To determine at which share of Se replaced by S the volume per atom of SrSe (rock salt) comes to 31.5 Å³ (within 0.2 Å³), we performed a series of LAK calculations with VASP. Runs can be carried out only at 0, 25, 50, 75 and 100 %, with no intermediate settings.

A first calculation at 100 % gives a value of 28.0 Å³. With the first run placed at one end of the range of settings and its result too low, all remaining candidates lie on a single side. Among them, 50 % comes next, and it gives 29.9 Å³. According to a linear estimate from the last two runs, the target is reached at about 8 %. At 0 %, the closest available setting, we find 31.6 Å³. With this result inside the tolerance, the search stops, having taken three runs in total.